Target: an ionisation energy of 7.100 eV ± 0.050 eV, sought among 12 films that contain aluminium. Each candidate is a separate LDA calculation in CP2K. Structures were taken as relaxed with r2SCAN prior to the calculations reported here. Earlier calculations give the following values of band gap for the candidates:

```
candidate          crystal structure    film  band gap (eV)
AlGaAsP(11-20)                  P3m1   5.9 Å           1.00
AlInBSb3(010)                     Cm   4.2 Å           1.20
Al3Ga2Sb5(11-20)                 R3m   8.7 Å           0.72
AlCuS2(110)                    I-42d   3.7 Å           2.70
Al4SbAs3(010)                     Cm  10.3 Å           0.74
Al2GaInSbAs3(010)                 Cm   6.2 Å           0.34
Al2O3(100)                      C2/m  17.2 Å           4.38
Al2Ga3InSb6(010)                  Cm  19.7 Å           0.42
Al2GaInSb4(010)                   Cm  11.0 Å           0.60
Al2GaB3N6(10-10)                P31m   8.6 Å           2.78
GaAlN2(100)                   Pca2_1   8.2 Å           2.12
AlInP2(100)                    P-4m2   6.0 Å           0.44
```

The choice was guided by earlier results for films that contain aluminium: where the band gap is larger, the ionisation energy is mostly higher as well.

AlCuS2(110) is calculated first and gives 6.031 eV. To bring the value up, a candidate with a larger band gap is needed. Al2O3(100), whose band gap is 4.38 eV, gives 7.073 eV. That matches 7.100 eV closely enough, so the search stops after two runs.